### Finding the pressure at which Hf3TiB4 (Cmmm) reaches a set change in volume per atom

I search for the pressure that gives Hf3TiB4 (Cmmm) a change in volume per atom of −3.826 % (tolerance 0.300 %), calculating with PBEsol in GPAW. The settings available to me are 3, 6, 9 and 12 GPa, and no others.

First run at 12 GPa: −5.739 %. With the first run at an end of the range and its value too low, only settings on one side remain. I tried 6 GPa and got −3.072 %.

Drawing a straight line through the last two results, I expect the target near 7.7 GPa. I run the closest setting, 9 GPa, and get −4.444 %. Between 6 GPa and 9 GPa there is no further setting to try. Their results bracket −3.826 %, but neither falls within the tolerance. I note 9 GPa as the closest, with −4.444 %, and a linear estimate of about 7.6 GPa for where −3.826 % would be reached.